The question was at which biaxial strain in the (0001) plane the density of Si6GePb2C7 (P3m1) reached 5.94 g/cm³, within 0.02 g/cm³. It was answered with LDA calculations in CP2K 2026.2. Runs were available for -3.6, -2.4, -1.2 and 0 %, and only for these.

The first run, at -2.4 %, gave 6.11 g/cm³. It is known that stretching a crystal usually lowers its density. With the value too high, 0 % was chosen next and gave 5.82 g/cm³. Taking a straight line through the previous two runs, the target lay at about -1.0 %. -1.2 % was the nearest setting available and gave 5.95 g/cm³. The result lay within the tolerance of the target, so no further runs were made.

The runs described above are listed below in the order in which they were carried out.

```json
[
  {"strain (%)": -2.4, "density (g/cm³)": 6.11},
  {"strain (%)": 0, "density (g/cm³)": 5.82},
  {"strain (%)": -1.2, "density (g/cm³)": 5.95}
]
```